# Crystals of space group Imm2 that contain carbon: selection by formation energy

The formation energy of 14 crystals of space group Imm2 that contain carbon is calculated one by one with r2SCAN (GPAW) until one reaches 0.65 eV/atom within 0.07 eV/atom.

Earlier calculations give the following volume per atom for the candidates.

```
candidate   volume per atom (Å³)
Hf2Nb3C2N3                  11.4
Ge3C2                       13.7
GeSn5C4                     18.0
Ge3C                        17.0
GePb5C4                     20.8
Hf2TaC                      16.7
SiC                         11.3
Ti2WMoCN                    12.6
Nb2CN                       11.1
ZrSi2Ge2C                   19.4
Hf2Al3C2N3                  10.4
TiTaVC3                     10.1
Hf2SiC                      14.6
Hf2GeC                      15.3
```

The choice of candidates relies on earlier results for crystals of space group Imm2 that contain carbon, in which a larger volume per atom has mostly come with a higher formation energy.

1. Run 1, Nb2CN: formation energy -0.84 eV/atom.
2. This is too low, so the next candidate has a larger volume per atom: GeSn5C4, with 18.0 Å³. It gives 0.69 eV/atom.

This crystal fits. No further candidates checked.